The pressure at which the lattice parameter a of Ti6TaVC4 (Cm) reaches 10.43 Å, within 0.01 Å, was determined by calculations with PBE in the unnamed code. The answer has to be looked for among 0, 3, 6 and 9 GPa, since runs are possible at these settings only.

The search was started at 0 GPa, where 10.49 Å was obtained.

It is known that pressure usually shortens the lattice parameters. With the current value too high, the search was therefore moved to 3 GPa, where 10.43 Å was found.

The tolerance is met by this value, so the search was concluded.